# Searching over the strain along [100] under uniaxial stress for a target band gap in In6TeSe2S3 (Cm)

Here the aim is to adjust the strain along [100] under uniaxial stress until the band gap of In6TeSe2S3 (Cm) comes within 0.010 eV of 0.588 eV. Each run is a calculation with PBE+D3(BJ) in the unnamed code. The available settings are limited to -3.6, -2.4, -1.2 and 0 %, and the answer must be sought among these.

We begin at 0 % and obtain 0.401 eV.

With the first run at an end of the range and its result too low, the remaining candidates lie on one side. -2.4 % is run next and gives 0.534 eV.

A linear estimate from the last two runs places the target near -3.4 %. The closest setting we can use is -3.6 %, and there the result is 0.592 eV.

This is within the tolerance of the target, so the search ends here after three runs.

For reference, every run from the preceding steps is collected in the following table, in the order of execution.

| strain (%) | band gap (eV) |
|---|---|
| 0 | 0.401 |
| -2.4 | 0.534 |
| -3.6 | 0.592 |